In this part we want to find which of 9 sheets that contain iodine has a band gap of 0.90 eV, within 0.08 eV. The band gap is calculated for one candidate at a time with PBEsol in GPAW. The table below lists the mean nearest-neighbour distance of each candidate, taken from earlier calculations.

| candidate | mean nearest-neighbour distance (Å) |
|---|---|
| AsI3 | 2.85 |
| Fe2AsI | 2.48 |
| Ni2AsI | 2.41 |
| Y3I2Cl | 2.84 |
| Sr2CoI2O2 | 2.53 |
| Ge2IBr3 | 2.83 |
| Na2ReI3Br3 | 2.68 |
| Sn2Pb2P2IBr | 2.71 |
| SrPbPI | 2.97 |

To pick candidates, we used a trend from earlier results for sheets that contain iodine. There, a larger mean nearest-neighbour distance mostly comes with a larger band gap.

For Ge2IBr3, our first candidate, we get a band gap of 2.00 eV.

This is too high, so next we tried a crystal with a smaller mean nearest-neighbour distance: Sr2CoI2O2, whose mean nearest-neighbour distance is 2.53 Å. It gives 0.00 eV.

The linear estimate from the last two results is a mean nearest-neighbour distance of about 2.67 Å. We chose Na2ReI3Br3, the nearest of those left at 2.68 Å, and got 0.90 eV.

So this is the crystal we were looking for.